Among 10 crystals that contain tellurium, a crystal with a minimum direct gap of 2.6 eV ± 0.1 eV is sought. Candidates are calculated one after another using VASP at the r2SCAN+rVV10 level. All structures were relaxed beforehand with r2SCAN+D3(BJ), and these geometries were kept for the present calculations.

Known values of the mean atomic mass for all candidates are given in the following table.

| candidate | structure | mean atomic mass (u) |
|---|---|---|
| Sb2TeS2 | I4_1md | 87.0 |
| Bi2TeS2 | I4_1md | 121.9 |
| Ga6Te2Se3S | Cm | 78.5 |
| Ga2TeS2 | I4_1md | 66.2 |
| CdMoTeO6 | P-42_1m | 48.0 |
| BiSbTeSe2 | R3m | 123.3 |
| Sb4TeSe5 | Cm | 100.9 |
| ScBiSb2Te6 | R3m | 126.3 |
| As2TeS2 | I4_1md | 68.3 |
| TiGeTe6 | C2/m | 110.8 |

The choice of candidates is guided by earlier results for crystals that contain tellurium, in which a higher mean atomic mass mostly goes with a smaller minimum direct gap.

Starting with CdMoTeO6, a value of 3.5 eV was obtained.

As the last result is too high, As2TeS2, with a higher mean atomic mass (68.3 u), was calculated next and gave 1.7 eV.

A linear estimate from the last two points places the target near a mean atomic mass of 58.1 u. The closest remaining candidate is Ga2TeS2, at 66.2 u, which yielded 2.6 eV.

This is within the tolerance of the target, so this crystal is the one sought, and the search was ended after three runs.